### Strain normal to the plane of Si3Ge3Sn2C2 (R3m) as a function of biaxial strain in the (0001) plane

The aim is to set the biaxial strain in the (0001) plane so that Si3Ge3Sn2C2 (R3m) reaches a strain normal to the plane of 0.44 %, to within 0.10 %. Calculations with PBE in CP2K are used for this. Bear in mind that the runs are limited to -2.4, -1.2, +1.2 and +2.4 %.

At +2.4 %, the starting point, the value is -0.82 %. So far the value is too low. Since a crystal that is stretched in a plane usually gets thinner across it, the search moves to -1.2 %. The result is 0.50 %. That lies within the tolerance. The search is complete after two runs. To hit 0.44 % exactly, one would need about -1.04 %, by interpolation between the runs.